At which pressure does the mean nearest-neighbour distance of YRh (CsCl type) reach 2.900 Å, within 0.003 Å? Calculations with r2SCAN in VASP answer this question. Only the following settings are available for the runs: 0, 2, 4 and 8 GPa.

The search begins at 2 GPa, which gives 2.944 Å.

So far the value is too high. Since pressure usually brings the atoms closer together, the next setting lies on the side that corrects this, and 8 GPa gives 2.901 Å. That is close enough to 2.900 Å, so the search stops after two runs.